The task is to find the biaxial strain in the (11-20) plane at which Ge3N4 (P31c) has a minimum direct gap of 2.258 eV, to within 0.020 eV. The calculations use PBEsol in Quantum ESPRESSO. Our choice is restricted to -1.5, 0, +1.5 and +3 %, because these are the only settings at which a run can be done.

Our first calculation is at +3 %. It gives 1.917 eV. The first run used a setting at one end of the range, and its value came out too low. That leaves only settings on one side, so the next run uses 0 %, which gives 2.263 eV. This matches the target of 2.258 eV within the tolerance, so the search stops after two runs.